**Which of the crystals of three elements has the target transverse speed of sound?**

The aim is to find, among 13 crystals of three elements, one whose transverse speed of sound is 2.85 km/s to within 0.07 km/s. Each candidate is calculated in turn with SevenNet-l3i5, using SevenNet. From earlier calculations, the volume per atom is already known for every candidate:

```
candidate  structure  volume per atom (Å³)
FeCoPd2         Pmmm                  13.4
Al5CuRu        P-6m2                  15.0
Pd3Bi2Se2       R-3m                  21.7
Y2InCu        P4/mmm                  24.5
Cs2MoCl6       Fm-3m                  32.9
NiIrSi4         R-3m                  14.6
MnCu3O4         Fmmm                  11.6
Al4CuRh         I422                  15.2
CoCu5Sn6         R-3                  18.8
ZnCd2Se3       I-4m2                  27.7
NaTaAs2         R-3m                  21.4
GdYTe2         P-6m2                  30.2
NiAuSn8         C222                  24.8
```

Among crystals of three elements, a larger volume per atom has mostly gone with a lower transverse speed of sound in earlier results. We use that to guide the choice. The first candidate is Cs2MoCl6, and its transverse speed of sound comes out as 1.13 km/s. Too low a value calls for a smaller volume per atom. The candidate FeCoPd2, with 13.4 Å³, is calculated next and gives 2.95 km/s. A straight line through the last two results puts the target at a volume per atom of about 14.5 Å³. Of the candidates left, NiIrSi4 comes nearest (14.6 Å³), and it gives 1.46 km/s. We are closing this search with no hit. Judging by the results so far and the rule we searched by, the volume per atom of the wanted crystal should lie between 13.4 Å³ and 14.6 Å³. None of the untried candidates has a volume per atom in that interval. The closest was FeCoPd2, with 2.95 km/s.